In this exercise we look among 12 crystals of space group P-43m for one with a band gap of 1.221 eV, within 0.060 eV. The band gap is calculated for one candidate at a time with PBE+D3(BJ) in SIESTA.

From earlier calculations we know the mean nearest-neighbour distance of each candidate, and these values are collected in the table that follows.

```
candidate  mean nearest-neighbour distance (Å)
Al3GaP4                                  2.368
Zn3CdSe4                                 2.479
Ga4AsP3                                  2.390
MgZn3O4                                  1.982
AlB3P4                                   2.058
ZnCd3Se4                                 2.527
Na2Cd3Te4                                2.889
Cd3HgTe4                                 2.810
Al3BP4                                   2.169
Mg3Ag2S4                                 2.536
CdHg3Te4                                 2.808
GaIn3As4                                 2.565
```

For crystals of space group P-43m, earlier results suggest that a larger mean nearest-neighbour distance mostly goes with a smaller band gap. This trend helps us decide which candidate to try next. We start with Al3GaP4, whose band gap comes out as 1.601 eV. Since we are above the target, the next candidate should have a larger mean nearest-neighbour distance. We choose GaIn3As4, whose mean nearest-neighbour distance is 2.565 Å, and get 0.000 eV. A straight line through the last two results puts the target at a mean nearest-neighbour distance of about 2.415 Å. Of the candidates left, Ga4AsP3 is closest, at 2.390 Å. It gives 1.345 eV. From the last two results, a linear estimate gives a mean nearest-neighbour distance of roughly 2.406 Å. Among the candidates left, Zn3CdSe4 is nearest with 2.479 Å. The result is 1.238 eV. This crystal is therefore the one we were looking for, and the search ends here.